## Matching a set minimum direct gap within a group of crystals of 5 elements

Which of 10 crystals of 5 elements has a minimum direct gap of 6.8 eV, within 0.1 eV? We calculate the minimum direct gap for one candidate at a time. Each run uses PBE0@PBE in GPAW. Before these calculations, all structures were relaxed with PBEsol. The mean atomic mass is already known for each candidate. The table lists it.

```
candidate    structure  mean atomic mass (u)
Li2H6SeSO10         P1                    15
BaCaZrHfO6        Pmmm                    54
BaNaZrBiO6       F-43m                    56
BaAlGaO3F2       P-62c                    40
KPH2SO3             Cm                    19
BaSrZrHfO6      P4/nmm                    59
BaAlGaBr2O3      P-62c                    55
KLiTaNbO6           R3                    42
KLiTaNbS6           R3                    51
BaAlBO3F2        P-62c                    33
```

We know something about crystals of 5 elements from earlier results. When their mean atomic mass rises, their minimum direct gap mostly falls. So a candidate with a higher mean atomic mass likely has a smaller minimum direct gap.

The first calculation is for BaSrZrHfO6. It gives 6.0 eV. The result is below the target. The next candidate should have a lower mean atomic mass. We take BaCaZrHfO6, whose mean atomic mass is 54 u. It gives 6.0 eV. Too low. We move to a lower mean atomic mass and choose KLiTaNbS6 (51 u). The result is 2.1 eV. The result for KLiTaNbS6 moved away from the target. This goes against the rule of thumb. So the mean atomic mass is not all that counts. We continue the search. We are below the target. Next is KPH2SO3, with a lower mean atomic mass of 19 u. Its result is 6.8 eV. KPH2SO3 gives 6.8 eV, which is within the tolerance. The search is complete after four runs.